There are 9 crystals of space group P3m1 to choose from. We want one whose longitudinal speed of sound is 4.67 km/s, to within 0.10 km/s. The longitudinal speed of sound is calculated for each candidate in turn, with the unnamed code at the PBEsol level. The table below shows the mean nearest-neighbour distance for each candidate. These values come from earlier calculations.

| candidate | mean nearest-neighbour distance (Å) |
|---|---|
| Ta3VC2 | 2.1302 |
| TiMoN | 2.0649 |
| AlIn3P3N | 2.3406 |
| Zn2Cd2SeS3 | 2.4005 |
| Al3NiPt | 2.4693 |
| Ge11Sn | 2.4773 |
| GaBP2 | 2.0951 |
| Ga2SbAs | 2.5098 |
| In6Sb3As2P | 2.6825 |

Earlier results for crystals of space group P3m1 show a trend. Those with a larger mean nearest-neighbour distance mostly have a lower longitudinal speed of sound. We use this to guide the choice.

The first candidate is Ga2SbAs. Its longitudinal speed of sound comes out as 4.39 km/s.

Below target. The next choice is Ge11Sn, with a smaller mean nearest-neighbour distance of 2.4773 Å. Its result is 4.71 km/s.

This crystal meets the target of 4.67 km/s within the tolerance. We stop here, after two runs.